Calculations with PET-OMat-S in UPET are made for one candidate at a time to find which of 10 crystals that contain copper has a density of 9.541 g/cm³ to within 0.300 g/cm³. The table below gives the mean atomic mass of every candidate, known in advance.

| candidate | structure | mean atomic mass (u) |
|---|---|---|
| InCu2Au | P4/mmm | 109.7 |
| Al2CuPSe2 | I-4m2 | 51.1 |
| AlCu3 | P4/mmm | 54.4 |
| Co4Ni2Cu5Pt | Pmm2 | 72.2 |
| MnCdCu4Sn2S8 | Amm2 | 57.2 |
| InCuAu | P-6m2 | 125.1 |
| Al2Co2Cu | R-3m | 47.1 |
| GaCuSiSe4 | Aem2 | 68.2 |
| SrGaCu2 | R-3m | 71.1 |
| RbVCuN2 | P-4m2 | 45.6 |

For crystals that contain copper, earlier results link a higher mean atomic mass to a mostly higher density. The next candidate is chosen on that basis.

1. SrGaCu2 is calculated first and gives 5.571 g/cm³.
2. Below target. The next candidate, InCu2Au, has a higher mean atomic mass of 109.7 u and returns 11.533 g/cm³.
3. This is too high, so a crystal with a lower mean atomic mass is next: Co4Ni2Cu5Pt, with 72.2 u. It gives 10.216 g/cm³.

Search closed without a match. From the results so far and the rule guiding the search, the wanted crystal should have a mean atomic mass between 71.1 u and 72.2 u, yet none of the untried candidates falls in that range. The closest result was that of Co4Ni2Cu5Pt, at 10.216 g/cm³.